The aim is to identify, among 13 crystals of three elements, one with a minimum direct gap of 1.71 eV within 0.20 eV, and to this end the candidates are calculated one at a time with PBE+D3(BJ) in CP2K 2026.2. Structural relaxation had been performed earlier with PBEsol, and the resulting crystal structures were used as they were. Already known for each candidate is the mean atomic mass, which the following table lists.

| candidate | mean atomic mass (u) |
|---|---|
| BiSbO4 (P2_1/c) | 66 |
| GaAlAs2 (F-43m) | 62 |
| K2Si2O5 (I4_1/a) | 24 |
| LuPO4 (I4_1/amd) | 45 |
| Zn2SeS (Pmc2_1) | 60 |
| Mg3Zn2O5 (Immm) | 28 |
| In2AsP (P-4m2) | 84 |
| AlGaO3 (C2/m) | 29 |
| CdSe2O5 (C2/c) | 44 |
| SrCa2F6 (I4/mmm) | 31 |
| GaInP2 (Pmn2_1) | 62 |
| AlBN2 (P3m1) | 16 |
| Si5SnC6 (R3) | 28 |

For crystals of three elements, earlier results indicate that a higher mean atomic mass mostly comes with a smaller minimum direct gap. This relation is used to direct the search.

The search begins with AlBN2, whose minimum direct gap comes out as 5.00 eV. Since this is too high, a crystal with a higher mean atomic mass is taken next: CdSe2O5, with a mean atomic mass of 44 u, which gives 3.21 eV. The last two results, joined by a straight line, point to a mean atomic mass of about 67 u. The search therefore continues with BiSbO4, whose mean atomic mass of 66 u is the closest among those left, and obtains 1.46 eV. The result is too low, so a candidate with a lower mean atomic mass is needed, and GaAlAs2, at 62 u, gives 0.84 eV. Contrary to what the rule of thumb suggests, the value for GaAlAs2 lies further from the target, and the mean atomic mass clearly does not account for everything. The search proceeds nonetheless. Because the value is below the target, Zn2SeS is tried next, since its mean atomic mass of 60 u is lower. It returns 1.71 eV. With this result, the crystal in question is identified as the one that was sought, after five runs in total.